A search among crystals that contain lithium for a chosen electronic permittivity

The task is to identify, from 11 crystals that contain lithium, a crystal whose electronic permittivity equals 4.60 within 0.10. I proceed candidate by candidate, calculating the electronic permittivity with r2SCAN in the unnamed plane-wave code.

Earlier calculations provide the band gap of every candidate, and I collect them here.

| candidate | band gap (eV) |
|---|---|
| LiGaSe2 (I-42d) | 2.7 |
| Li2YSbTe4 (P2/m) | 1.1 |
| LiCl (rock salt) | 7.3 |
| LiAl3As2Se2 (P-4m2) | 2.3 |
| LiBr (rock salt) | 5.9 |
| LiBS2 (I-42d) | 2.8 |
| RbLiSe (half-Heusler) | 2.5 |
| LiCdAgSiS4 (I-4) | 2.2 |
| LiInSe2 (I-42d) | 2.1 |
| Li5NCl2 (R-3m) | 2.6 |
| Li2SiO3 (Cmc2_1) | 6.1 |

To choose among the candidates, I rely on a trend seen in earlier results for crystals that contain lithium: where the band gap is larger, the electronic permittivity is mostly lower.

For RbLiSe, the first candidate, I obtain 3.53. This is too low, so I turned to a crystal with a smaller band gap: Li2YSbTe4, whose band gap is 1.1 eV. It gives 11.04. On a linear estimate, the target corresponds to a band gap of about 2.3 eV. Among the candidates not yet tried, LiAl3As2Se2 is closest with 2.3 eV. Its result is 6.09. In all, I made three runs in this search. On the evidence of those runs and of the rule by which candidates were chosen, the crystal I was seeking should have a band gap between 2.3 eV and 2.5 eV, but no candidate left untried lies in that interval. The closest value among my results was 3.53, obtained for RbLiSe.